Finding the pressure that gives RbCl (rock salt) a chosen density

For RbCl (rock salt), we search for the pressure that brings the density to 2.742 g/cm³, allowing a deviation of 0.010 g/cm³. All runs use PBE in CP2K. Only the following settings are available for runs: 0, 0.5, 1 and 1.5 GPa.

We begin at 1 GPa and obtain 2.819 g/cm³. The value so far is too high. Since pressure raises the density, the next setting should be 0 GPa. The run at 0 GPa gives 2.655 g/cm³. The linear estimate from the last two runs is about 0.53 GPa. The nearest setting we can use is 0.5 GPa, and it yields 2.741 g/cm³. Since this is within the tolerance, the search is finished after three runs.